### Locating a target band gap within crystals that contain zinc

The search concerns which of 9 crystals that contain zinc has a band gap of 1.33 eV to within 0.10 eV. Candidates are evaluated one by one using HISS in the unnamed code. The geometries used here were obtained from an earlier relaxation with HSE06.

The candidates are listed below together with their known mean atomic masses.

```
candidate          mean atomic mass (u)
Ba3ZnN2O (P4/mmm)                    74
Zn2GaNO2 (Cmc2_1)                    41
ZnInAsSe (R3m)                       84
ZnCd5Se6 (C2)                        92
ZnCN2 (I-42d)                        26
TaZn2N3 (Cmc2_1)                     59
ZnP2 (Pna2_1)                        42
Ba2ZnAsN (P2_1/m)                    86
Sr2ZnAsP (Cmc2_1)                    69
```

Candidates are selected on the basis that, for crystals that contain zinc, earlier results mostly link a higher mean atomic mass with a smaller band gap. For ZnCN2, chosen as the starting candidate, the band gap is found to be 5.51 eV. The value exceeds the target, so a candidate with a higher mean atomic mass is chosen. For ZnCd5Se6 (92 u), 1.31 eV is obtained. The target of 1.33 eV is thus met by this crystal, and no further candidates were examined.